For MgZnO2 (R-3m), at which strain along [0001] under uniaxial stress does the density come to 5.136 g/cm³ within 0.005 g/cm³? This is settled by MACE-MPA-0 calculations in MACE 0.3.16. Worth bearing in mind that runs are limited to -2, -1, 0, +1 and +2 %.

At 0 % the calculation returns 5.085 g/cm³. Current result too low. Physically, stretching a crystal usually lowers its density. That points towards -1 %, which returns 5.112 g/cm³.

Drawing a straight line through the last two points puts the target near -1.9 %. We run the nearest available setting, -2 %, and get 5.138 g/cm³. This meets the target of 5.136 g/cm³ to within the tolerance, and the search ends.